## The density of states near the Fermi level of crystals that contain titanium and the choice of a candidate

One at a time, candidates from 10 crystals that contain titanium are calculated with PBE in Quantum ESPRESSO until one shows a density of states near the Fermi level of 0.32 states/eV per atom, within 0.02 states/eV per atom. Previous calculations provide the volume per atom for all candidates.

| candidate | volume per atom (Å³) |
|---|---|
| Ti2NCl (P-6m2) | 12.5 |
| TiAg3 (I4/mmm) | 17.4 |
| TiW (CsCl type) | 16.0 |
| TiNbCN (P4/mmm) | 10.5 |
| HfTi2CN2 (I4mm) | 10.6 |
| TiGa3 (I4/mmm) | 15.9 |
| TiMoSi4 (F222) | 13.9 |
| TiAl (P-3m1) | 16.9 |
| HfTi2N3 (I4/mmm) | 10.5 |
| Ti4AlInO2 (P-6m2) | 13.8 |

Previous results for crystals that contain titanium show volume per atom and density of states near the Fermi level rising mostly together, those with a larger volume per atom having a higher density of states near the Fermi level. This guides the selection.

First, TiMoSi4 is calculated. Its density of states near the Fermi level comes out as 0.36 states/eV per atom. Since the value is too high, Ti4AlInO2 is chosen next for its smaller volume per atom of 13.8 Å³. It yields 0.66 states/eV per atom. Contrary to the rule of thumb, the result for Ti4AlInO2 moved away from the target. The volume per atom does not settle the matter, so further candidates follow. Since the value is too high, Ti2NCl is chosen next for its smaller volume per atom of 12.5 Å³. It yields 0.51 states/eV per atom. A linear estimate from the last two results places the target near a volume per atom of 10.9 Å³. The closest remaining candidate is HfTi2CN2, at 10.6 Å³, which yields 0.33 states/eV per atom. It is thus the crystal that was looked for.